**Finding a wanted band gap on the k-point mesh among crystals of space group P2_1/c**

Target: a band gap on the k-point mesh of 2.32 eV, within 0.10 eV, among 10 crystals of space group P2_1/c. Candidates are computed in turn with PBE+U in VASP 6.6.1. Zero stands for any gap under 0.1 eV. The mean atomic mass of each candidate is already known:

```
candidate,mean atomic mass (u)
Cr3P2O8,27
NaMnF4,26
NaCrF4,25
Ti2NiP2O10,25
Cs3MnO3,72
Rb4V2O5,48
Sr2MnIrO6,52
Li2CoS2O8,20
InCoF4,42
Li2VAgF6,29
```

The choice is guided by earlier results for crystals of space group P2_1/c: a higher mean atomic mass has mostly come with a smaller band gap on the k-point mesh. First up is InCoF4, at 0.00 eV. To go up, the next choice is NaCrF4, whose mean atomic mass of 25 u is lower. It gives 3.67 eV. Linear estimate: a mean atomic mass of about 31 u. Nearest remaining candidate Li2VAgF6 (29 u), result 2.30 eV. The result meets the target of 2.32 eV, which ends the search with this crystal.